The task is to pick out, from 11 crystals that contain arsenic, a crystal whose maximum zone-centre phonon frequency without LO shift is 480 cm⁻¹ within 20 cm⁻¹. Each candidate is calculated in turn with PBE, using the unnamed plane-wave code.

The table below lists the volume per atom for each candidate, taken from earlier calculations.

```
candidate	volume per atom (Å³)
InBSbAs (R3m)	21.8
Al4SbAsP2 (Pm)	23.7
Li2BiAsCl12 (P-1)	26.1
In4SbAsP2 (Pm)	29.7
Al3As2P (Imm2)	22.6
In3Sb2As (Imm2)	34.1
GaInSbAs3 (P3m1)	28.7
Ga4SbAs2P (Amm2)	24.5
Al2Ga2Sb3As (R3m)	28.5
AlGaAs2N4 (P3m1)	15.1
GaIn5As6 (Cm)	28.6
```

What helps here is that, for crystals that contain arsenic, earlier results show a larger volume per atom mostly going with a lower maximum zone-centre phonon frequency without LO shift. I picked candidates on that basis. The first candidate was In4SbAsP2, with a maximum zone-centre phonon frequency without LO shift of 288 cm⁻¹. The result lies below the target. The next candidate was Ga4SbAs2P, with a smaller volume per atom of 24.5 Å³, and it gave 317 cm⁻¹. Since the result is below the target, I moved to a smaller volume per atom and took InBSbAs (21.8 Å³), which gave 676 cm⁻¹. A straight line through the last two results puts the target at a volume per atom of about 23.3 Å³. Of the candidates left, Al4SbAsP2 comes nearest, at 23.7 Å³, and it gave 407 cm⁻¹. The linear estimate from the last two results is a volume per atom of about 23.2 Å³. The remaining candidate nearest to that is Al3As2P, at 22.6 Å³, and it gave 408 cm⁻¹. To answer your question: we did not find a match. The rule guiding the search, together with what we have computed, puts the volume per atom of the wanted crystal somewhere from 21.8 Å³ to 22.6 Å³. None of the candidates we have not yet tried lies in that window. The nearest result was that of Al3As2P, with 408 cm⁻¹.